## Finding the biaxial strain in the (001) plane that gives InN (rock salt) a chosen density

The question here is at which biaxial strain in the (001) plane the density of InN (rock salt) reaches 8.06 g/cm³, within 0.01 g/cm³. We answer it with PBE calculations in VASP. Keep in mind that runs are possible only at -0.75, 0, +0.75 and +1.5 %, and at no other setting.

The first run is at 0 %, and it gives 8.20 g/cm³.

The result is too high. It helps to recall that stretching a crystal usually lowers its density. Following that, we try +0.75 %, which gives 8.13 g/cm³.

A straight line through the two most recent points crosses the target at about +1.50 %. Running at the nearest setting, +1.5 %, gives 8.06 g/cm³.

This result is close enough to the target of 8.06 g/cm³, which ends the search.